# Target density of NaRhO2 (R-3m): scan over biaxial strain in the (0001) plane

The density of NaRhO2 (R-3m) was to be brought to 6.301 g/cm³, within 0.020 g/cm³, by choice of the biaxial strain in the (0001) plane. The runs used WC in SIESTA. Runs were possible only at the following settings: -4.5, -3, -1.5 and 0 %.

The run at 0 % came first and gave 6.036 g/cm³.

So far the value had been too low. It is known that stretching a crystal usually lowers its density. On that basis −1.5 % was chosen next, and it gave 6.139 g/cm³.

From the last two runs, a linear estimate pointed to about −3.9 %. At −4.5 %, the nearest setting available, the result was 6.341 g/cm³.

The target lay between the results at −4.5 % and −1.5 %, so the next run was made at −3 %, between the two. It gave 6.240 g/cm³.

Between the neighbouring settings −4.5 % and −3 % the result passed through 6.301 g/cm³, but no available setting came within the tolerance. The closest result, 6.341 g/cm³, came from −4.5 %. A linear estimate put the crossing at about −3.9 %.